Calculations with PET-OMAD-S in UPET determine the biaxial strain in the (11-20) plane at which CdPbSeS (R3m) has a density of 7.280 g/cm³, to within 0.010 g/cm³. Runs are available only at 0, +1, +2 and +3 %.

Run 1 at 0 % yields 7.498 g/cm³. The value is too high. Since stretching a crystal usually lowers its density, the next setting is +1 %, which gives 7.426 g/cm³. By a linear estimate the target lies at about +3.0 %. The next run is at the nearest available setting, +3 %: 7.286 g/cm³. The target is 7.280 g/cm³, and this result is within tolerance. The search ends after three runs.